### Setting the phonon-limited electron mobility at 300 K in the strained plane of CaS (rock salt) through the biaxial strain in the (001) plane

Take CaS (rock salt). We change its biaxial strain in the (001) plane until the phonon-limited electron mobility at 300 K in the strained plane is 78 cm²/(V s), within 1 cm²/(V s). The calculations are PBEsol, done in Quantum ESPRESSO. The mobility also draws on other calculations: HSE06 bands from VASP, and GGA electron–phonon couplings from Quantum ESPRESSO. The catch is that runs exist for 0, +0.8, +1.6 and +2.4 % and for nothing in between.

At 0 %, the first run gives 80 cm²/(V s). With the extreme setting yielding an excessive value in the first run, the remaining candidates all lie on a single side. The subsequent calculation at +1.6 % returns 73 cm²/(V s).

Use the last two points for a linear estimate. That gives about +0.46 %. The available setting nearest to it is +0.8 %, with 77 cm²/(V s). That is close enough to the target. The search took three runs.